Here 10 crystals of three elements are searched for a density of 4.8 g/cm³, within 0.1 g/cm³, with one candidate at a time calculated by PBEsol in VASP 6.6.1. The following table gives the known mean atomic mass of each candidate.

```
candidate  structure  mean atomic mass (u)
SrAgAs      P4_2/mmc                 90.14
Ni2AsP          C2/m                 55.82
CdPb2Te3       P-3m1                151.60
CrCdO4      I4_1/amd                 38.07
Ba2BrN          R-3m                 92.14
CdSn3Te4      P4/mmm                122.37
MoTe2O9       P4/mmm                 41.26
NiRuSi         P-62m                 62.62
CdPb3Te4        R-3m                155.55
NaNiF3          Cmcm                 27.74
```

Since earlier results for crystals of three elements show a higher mean atomic mass mostly going with a higher density, the candidates are chosen accordingly.

Calculated first, NiRuSi gives 8.6 g/cm³.

Too high a result calls for a lower mean atomic mass, and NaNiF3, with 27.74 u, gives 4.2 g/cm³.

On a straight line through the two latest results, the target lies near a mean atomic mass of 32.50 u. Among the remaining candidates, CrCdO4 (38.07 u) is closest and yields 4.9 g/cm³.

Since this is within the tolerance of the target value, this crystal is the one that was looked for, found after three runs.